### Which biaxial strain in the (0001) plane gives the wanted in-plane stress for NiAgAsCl (R3m)

This search looks for the biaxial strain in the (0001) plane that gives NiAgAsCl (R3m) an in-plane stress of 1.281 GPa. The tolerance is 0.100 GPa. Each run uses vdW-DF-cx in SIESTA 5.4.2. Only -1.5, -0.75, +0.75 and +1.5 % can be used. Other settings are not available for runs.

The first run is at −1.5 %. It gives −1.552 GPa. So far the result is too low. Since more stretching needs more tensile stress, the search moves to +0.75 %. That run gives 0.722 GPa. The last two runs suggest, on a straight line, a setting of about +1.30 %. The nearest available one is +1.5 %. At +1.5 %, the value is 1.312 GPa. This is within the tolerance. The search ends.